Calculations with SCAN, run in VASP, are used to find the thickness of a film with (110) faces at which AlSb (zinc blende) has an ionisation energy of 5.35 eV to within 0.02 eV. Runs can be performed only at 4.4, 6.6, 8.8 and 11 Å.

Starting at 11 Å gives 5.05 eV. An extreme setting was tried first and gave too low a value. The remaining options all lie on one side, so 6.6 Å comes next: 5.13 eV. Not yet far enough, so the search continues to 4.4 Å, which gives 5.36 eV. That meets the target of 5.35 eV within the tolerance, and the search stops after three runs.

Each run mentioned above appears in the following table, earliest first.

\begin{tabular}{lr}
\hline
thickness (Å) & ionisation energy (eV) \\
\hline
11 & 5.05 \\
6.6 & 5.13 \\
4.4 & 5.36 \\
\hline
\end{tabular}